Finding a target maximum zone-centre phonon frequency without LO shift among crystals that contain magnesium

Here we have 8 crystals that contain magnesium. We want one whose maximum zone-centre phonon frequency without LO shift is 366.3 cm⁻¹, give or take 20.0 cm⁻¹. The runs use TPSS in VASP 6.6.1, one candidate at a time. The table shows the mean nearest-neighbour distance for each candidate. These values come from earlier calculations.

| candidate | mean nearest-neighbour distance (Å) |
|---|---|
| MgAg (CsCl type) | 2.87 |
| KYMgN2 (P-4m2) | 2.42 |
| Mg2Si (antifluorite) | 2.75 |
| MgAgSn (half-Heusler) | 2.81 |
| Mg4ZrN4 (P-43m) | 2.11 |
| Mg2Ge (antifluorite) | 2.76 |
| Mg2Sn (antifluorite) | 2.94 |
| Mg4HfN4 (P-43m) | 2.11 |

For crystals that contain magnesium, earlier results link mean nearest-neighbour distance and maximum zone-centre phonon frequency without LO shift. Where the mean nearest-neighbour distance is larger, the maximum zone-centre phonon frequency without LO shift is mostly lower. This helps us pick candidates.

Our first choice is Mg4ZrN4. The calculated maximum zone-centre phonon frequency without LO shift is 654.5 cm⁻¹.

Too high. We need a larger mean nearest-neighbour distance, so we take Mg2Si (2.75 Å). It gives 274.7 cm⁻¹.

Too low. We need a smaller mean nearest-neighbour distance, so we take KYMgN2 (2.42 Å). It gives 506.6 cm⁻¹.

This search finds no crystal. The results so far suggest a mean nearest-neighbour distance between 2.42 Å and 2.75 Å. The rule of the search suggests the same. But no candidate left to try lies in that range. Of all results, Mg2Si came closest, at 274.7 cm⁻¹.